At which shear strain between [0001] and [11-20] does the Fermi velocity of HfWN2 (P-6m2) come to 2.645 ×10⁵ m/s, within 0.004 ×10⁵ m/s? Calculations with PBE, run in VASP 6.6.1, are used to answer this. Runs can be performed at the following settings only: 0, +2.25, +4.5 and +6.75 %.

The search begins at 0 %, which gives 2.662 ×10⁵ m/s.

An extreme setting was used first and produced a result above the target. Only one side of the range is left to search. +2.25 % gave 2.647 ×10⁵ m/s. The target is reached within the tolerance, and the search is stopped.